**Picking a crystal with a given minimum direct gap from crystals that contain aluminium**

Goal: among 11 crystals that contain aluminium, find one whose minimum direct gap is 1.81 eV, allowing 0.08 eV either way. We run HSE06 in the unnamed code for one candidate at a time. The crystal structures had been relaxed with r2SCAN before these calculations.

Known mean atomic mass of the candidates:

| candidate | structure | mean atomic mass (u) |
|---|---|---|
| AlGaIn3Sb5 | R3m | 105.00 |
| Sr2TaAlO6 | Fm-3m | 47.92 |
| Al3GaInN5 | R3m | 33.55 |
| YAl2N3 | P2_1/m | 30.82 |
| AlIn2AsP2 | P3m1 | 65.58 |
| AlGa3Sb4 | Amm2 | 90.40 |
| Ga3AlAs4 | Amm2 | 66.98 |
| AlInAsP | R3m | 61.92 |
| ScAl2GaN4 | P4/mmm | 28.08 |
| Al7Sb6As | R3m | 71.03 |
| Mg2AlAgSe4 | I-42m | 62.42 |

The choice is guided by a trend seen in earlier results for crystals that contain aluminium: the ones with a higher mean atomic mass mostly have a smaller minimum direct gap. First up is Mg2AlAgSe4, with a minimum direct gap of 2.91 eV. To bring the value down, we choose a crystal with a higher mean atomic mass, namely Al7Sb6As (71.03 u). The result is 1.07 eV. A linear estimate based on the last two results lands at a mean atomic mass of about 67.57 u. The nearest remaining candidate, Ga3AlAs4 (66.98 u), gives 1.58 eV. To bring the value up, we choose a crystal with a lower mean atomic mass, namely AlIn2AsP2 (65.58 u). The result is 1.80 eV. This is close enough to the target of 1.81 eV, so the search ends with this crystal after four runs.